**Selecting from crystals of space group P-3m1 by effective electron mass**

Which of 10 crystals of space group P-3m1 has an effective electron mass of 1.18 mₑ, within 0.03 mₑ? To answer this, we calculate the effective electron mass with PBE in VASP 6.6.1, one candidate at a time.

Earlier calculations already give the band gap of each candidate, as listed in the table below.

```
candidate   band gap (eV)
Al2InN3             2.345
Ca4Nb2O9            3.042
K2BaS2              2.671
CsScMo2O8           3.605
HfAl2PbO6           1.250
AlGa3Ag4O8          0.755
Mg2PbSe3            1.033
CaMg2Sb2            0.799
SrMg2Bi2            0.412
MgNb2Pb3O9          2.648
```

The choice is guided by earlier results for crystals of space group P-3m1. In these, a larger band gap mostly comes with a larger effective electron mass.

Our first choice is Mg2PbSe3, and its effective electron mass turns out to be 0.27 mₑ. As the value falls short of the target, a crystal with a larger band gap is chosen next. This is Ca4Nb2O9, at 3.042 eV, and the result is 0.88 mₑ. Below the target: a larger band gap is needed, and CsScMo2O8, at 3.605 eV, gives 1.18 mₑ. With this result the search ends: this crystal is the one that was looked for.